Using PBE in VASP, the biaxial strain in the (001) plane is varied until the density of GaAlSb2 (Cm) lies within 0.01 g/cm³ of 5.99 g/cm³. The available settings were limited to -2, -1, 0, +1 and +2 %.

Starting at 0 %, the calculation gives 5.91 g/cm³.
With the value too low, the choice of the next setting follows from the fact that stretching a crystal usually lowers its density. It is −2 %, with a result of 6.06 g/cm³.
A straight line through the last two runs reaches the target at about −1.1 %. The nearest available setting is −1 %, which gives 5.98 g/cm³.
That result lies close enough to 5.99 g/cm³, so no further run is needed.